This search looked for a crystal among 10 sheets that contain hafnium whose maximum atomic spin moment came to 1.747 μB within 0.020 μB, calculating each candidate in turn with PBE+D3(BJ) in VASP.

The density of states near the Fermi level of each candidate was known from earlier calculations and is listed in the table below.

| candidate | form | DOS within 0.2 eV of the Fermi level (states/eV per atom) |
|---|---|---|
| HfVS4 | 4 layers | 0.45 |
| HfVTe2Se2 | 2 layers | 0.48 |
| HfVTe4 | 2 layers | 0.50 |
| ZrHfVTe6 | single layer | 0.55 |
| Hf2VSe6 | single layer | 0.50 |
| ZrHfVSe6 | single layer | 0.65 |
| HfTaVSe6 | 2 layers | 0.46 |
| Hf2VS6 | single layer | 0.47 |
| HfVSe4 | single layer | 0.43 |
| Hf2VSe2S4 | 2 layers | 0.48 |

For sheets that contain hafnium, earlier results showed that the maximum atomic spin moment was mostly larger where the density of states near the Fermi level was higher. The search made use of this.

The first candidate, HfVTe2Se2, gave a maximum atomic spin moment of 1.449 μB.

The result fell short of the target, and HfVTe4, whose density of states near the Fermi level was 0.50 states/eV per atom, was chosen for its higher density of states near the Fermi level. It gave 1.456 μB.

Since the value was below the target, the search moved to a higher density of states near the Fermi level with ZrHfVTe6, at 0.55 states/eV per atom, which gave 1.546 μB.

The value lay below the target. ZrHfVSe6, with a higher density of states near the Fermi level of 0.65 states/eV per atom, was calculated next and gave 1.759 μB.

This was the crystal that had been looked for, and the search ended.